Goal: find the biaxial strain in the (110) plane that brings the band gap of CdSe (zinc blende) to 1.57 eV, give or take 0.01 eV. Method: evGW0@r2SCAN, code: VASP. We did not relax the structures again here. They come from an earlier relaxation with HSE06. The setup allows runs at 0, +0.8, +1.6 and +2.4 % and at nothing in between.

Our first setting is 0 %. It gives 1.64 eV. Because the first run already used an extreme setting and its value was too high, the search can only move in one direction. We tried +0.8 % next, which gives 1.57 eV. That is close enough to 1.57 eV to count, so the search ends after two runs.